One candidate at a time, the longitudinal speed of sound of 10 crystals that contain lithium is calculated with PET-OMat-S in UPET 0.3.1 until one comes to 4.206 km/s, within 0.100 km/s. Previously calculated volume per atom for each candidate:

```
candidate            volume per atom (Å³)
Li2Zn (P6/mmm)                      15.25
Sr4Ca2Li3Pt3 (P1)                   31.23
LiAlTe2 (I-42d)                     30.66
LiFe3Co3SiGe3 (R3m)                 12.32
LiAl2Ir (Heusler)                   13.75
Li3TaTe2Se2 (Cmm2)                  33.87
BaLi2SnSe4 (I-42m)                  27.92
LiAg2PS4 (I-42m)                    21.64
Li6CoBi2 (P-62m)                    19.52
LiGa2CuTe4 (I-42m)                  29.13
```

In earlier results for crystals that contain lithium, the longitudinal speed of sound is mostly lower when the volume per atom is larger. This is used to choose the next candidate. First calculated: Sr4Ca2Li3Pt3, at 2.803 km/s. The value is below the target, so LiAg2PS4 comes next. Its volume per atom, 21.64 Å³, is smaller, and its result is 4.122 km/s. This is the crystal sought, and the search ends.